Which biaxial strain in the (0001) plane gives WMoSe4 (P-6m2) a minimum direct gap of 1.4 eV, within 0.1 eV? Calculations with HSE06 in PySCF settle this. All structures come from a prior relaxation with PBE+D3(BJ). We pick the answer from 0, +1.5, +3 and +4.5 %, because those are the only settings we can run.

Starting at +1.5 %, we obtain 1.7 eV.

The value is too high. With only one run we cannot tell the direction, so a second run at +3 % follows and gives 1.6 eV.

We keep going the same way and try +4.5 %, which gives 1.4 eV.

The result falls within the tolerance, and we stop after three runs.